We have 12 crystals that contain selenium and want one with a maximum zone-centre phonon frequency without LO shift of 438 cm⁻¹, within 6 cm⁻¹. The maximum zone-centre phonon frequency without LO shift is calculated for one candidate at a time, with Stillinger-Weber using LAMMPS. The mean atomic mass is already known for every candidate and is listed in the table below.

| candidate | structure | mean atomic mass (u) |
|---|---|---|
| Zn3CdSeS3 | Pm | 60.46 |
| Hg8SeS7 | P3m1 | 119.26 |
| Zn2HgSe3 | I2_12_12_1 | 94.71 |
| Zn5Te2SeS2 | I-4m2 | 72.52 |
| Hg7Se2S5 | I-4m2 | 123.03 |
| ZnCdSe2 | P6_3mc | 83.93 |
| ZnHg4Te4Se | I-4 | 145.71 |
| Cd3TeSeS | P3m1 | 95.98 |
| Zn10TeSe8S | Cm | 72.26 |
| Zn6Te2SeS3 | P3m1 | 68.55 |
| Cd4Te2SeS | P3m1 | 101.98 |
| Zn3HgSe2S2 | Cm | 77.35 |

Among crystals that contain selenium, earlier results show a general pattern: where the mean atomic mass is higher, the maximum zone-centre phonon frequency without LO shift is mostly lower. This helps guide the search.

The search starts with Cd4Te2SeS, which gives 343 cm⁻¹. Below the target: a lower mean atomic mass is needed, and Zn3CdSeS3, at 60.46 u, gives 452 cm⁻¹. A linear estimate from the two most recent results suggests a mean atomic mass of roughly 65.79 u. The closest candidate left is Zn6Te2SeS3, at 68.55 u, which yields 442 cm⁻¹. That is close enough to 438 cm⁻¹, and the search ends with this crystal.